## Computational screening of crystals of space group Pmmn by mean nearest-neighbour distance

We seek, among 10 crystals of space group Pmmn, a crystal whose mean nearest-neighbour distance equals 2.294 Å to within 0.030 Å. Each candidate is computed in turn with PET-OMAD-S in UPET.

Below, the candidates are listed with their known mean atomic mass.

| candidate | mean atomic mass (u) |
|---|---|
| Al2AsP | 40.0 |
| Nb2S5 | 49.4 |
| PdIr | 149.3 |
| Ag2PdSn | 110.2 |
| Ag3Sb | 111.3 |
| CaMgO2 | 24.1 |
| HfTiN2 | 63.6 |
| ZrTiC2 | 40.8 |
| ScGaN2 | 35.7 |
| OsB2 | 70.6 |

Within crystals of space group Pmmn, previous results link a higher mean atomic mass mostly to a larger mean nearest-neighbour distance. The next candidate is chosen with this in mind. The calculation for Ag3Sb comes first and returns 2.908 Å. Next is ScGaN2, whose mean atomic mass of 35.7 u is lower. Its result is 2.127 Å. Linear estimation from the latest pair suggests a mean atomic mass near 51.9 u, so Nb2S5 (49.4 u) is next, yielding 2.274 Å. This crystal is the one sought, and the search ends after three runs.